This search goes through 11 bismuth-doped crystals to find one with a maximum gap near the Fermi level of 2.233 eV, within 0.080 eV. The maximum gap near the Fermi level is calculated with r2SCAN+rVV10 in the unnamed code, one candidate at a time.

Earlier calculations give the change in volume per atom of each candidate, listed in the table below.

\begin{tabular}{lrrr}
\hline
candidate & crystal structure & defect & change in volume (\%) \\
\hline
ZnS & wurtzite & Bi-doped, cell of 36 atoms & 3.04 \\
SiN2 & Pa-3 & Bi-doped, cell of 48 atoms & 4.80 \\
In4CuAg3Te8 & P-4 & Bi-doped, cell of 32 atoms & 0.22 \\
GeSb4Te6S & P-3m1 & Bi-doped, cell of 36 atoms & 0.53 \\
Si & Cmcm & Bi-doped, cell of 60 atoms & 1.07 \\
Ta2O5 & C2/c & Bi-doped, cell of 28 atoms & 1.45 \\
MgVO3 & Cmcm & Bi-doped, cell of 40 atoms & -1.07 \\
Ge4Sb2Te7 & R-3m & Bi-doped, cell of 52 atoms & -0.32 \\
Mg3Zn2O5 & I4/mmm & Bi-doped, cell of 50 atoms & 5.00 \\
BaZr2SnO6 & Pmm2 & Bi-doped, cell of 40 atoms & 0.49 \\
CaWO4 & I4\_1/a & Bi-doped, cell of 48 atoms & 0.62 \\
\hline
\end{tabular}

Since earlier results for bismuth-doped crystals show that a larger change in volume per atom mostly comes with a larger maximum gap near the Fermi level, the change in volume per atom gives us a hint about where to look.

1. We begin with Bi-doped SiN2. Its calculated maximum gap near the Fermi level is 2.066 eV.
2. Because the result is too low, we choose Bi-doped Mg3Zn2O5, whose change in volume per atom of 5.00 % is larger. Its result is 2.183 eV.

Here we have found the crystal we wanted, after two runs.